The aim here is to find the strain along [110] under uniaxial stress at which the volume per atom of GaInAs2 (P-4m2) comes to 27.025 Å³, within 0.010 Å³. Each step is a PBE calculation run in CP2K. Calculations are available only at 0, +1, +2 and +3 %, so the answer has to be one of these settings.

The first run, at 0 %, gives 26.841 Å³. Because stretching a crystal usually gives it more volume and the current value is too low, the search moves to +1 %. The result there is 26.932 Å³. Fitting a straight line to the last two runs puts the target at about +2.0 %. We take +2 %, as close as we can get, and find 27.032 Å³. We have thus reached 27.025 Å³ within the tolerance, and the search finishes here.